# How the share of Cs replaced by Rb sets the lattice parameter b of CsO (Immm)

The question here is at which share of Cs replaced by Rb the lattice parameter b of CsO (Immm) comes to 6.2705 Å, to within 0.0200 Å. Calculations with PBE+D3(BJ) in the unnamed plane-wave code are used to find it. Keep in mind that runs are possible at 0, 16.7, 50, 83.3 and 100 % and at no other settings.

The first run, at 100 %, gives 5.9860 Å. Since the first run sat at an extreme setting and gave too low a value, only one direction is left to search. The next run used 83.3 %. It gave 6.0714 Å.

If we draw a straight line through the last two results, it meets the target near 44 %. We therefore run at 50 %, the closest available setting, and obtain 6.2759 Å. Since this falls within the tolerance, the search ends after three runs.